Among 15 crystals that contain oxygen, the goal is a maximum zone-centre phonon frequency without LO shift of 876 cm⁻¹, within 20 cm⁻¹. Candidates are calculated individually with MACE-MPA-0 using MACE 0.3.16.

Here is the mean nearest-neighbour distance for each candidate, taken from earlier calculations:

\begin{tabular}{lrr}
\hline
candidate & structure & mean nearest-neighbour distance (Å) \\
\hline
Al2CO & I-42d & 1.94 \\
Ta2Ge2O7 & Fd-3m & 2.07 \\
TaSi2SbO8 & I-4m2 & 1.75 \\
Ba3Tl2O6 & I4/mmm & 2.34 \\
Ir2RuWO8 & Cmmm & 2.00 \\
Sc3PO7 & R3m & 1.81 \\
MgHfAl2O6 & I-42m & 1.93 \\
CrW3O12 & Pmmm & 1.90 \\
CaTi2PbO6 & R3m & 1.99 \\
TiSiGe2O8 & Cmmm & 1.85 \\
Sc3AlO6 & R-3 & 2.00 \\
BaSrHf2O6 & Imm2 & 2.21 \\
NaLaZr2O6 & I-42m & 2.20 \\
HfTa2O6 & I4/mmm & 2.17 \\
HfNbSi2O8 & P-4m2 & 1.87 \\
\hline
\end{tabular}

Earlier results for crystals that contain oxygen suggest that a larger mean nearest-neighbour distance usually goes with a lower maximum zone-centre phonon frequency without LO shift, and we use that to guide the choice.

First up is BaSrHf2O6, and its maximum zone-centre phonon frequency without LO shift is 768 cm⁻¹. Since the result is too low, I moved to a crystal with a smaller mean nearest-neighbour distance, namely Ta2Ge2O7 (2.07 Å), which gives 857 cm⁻¹. So this is the one, and the search ends after two runs.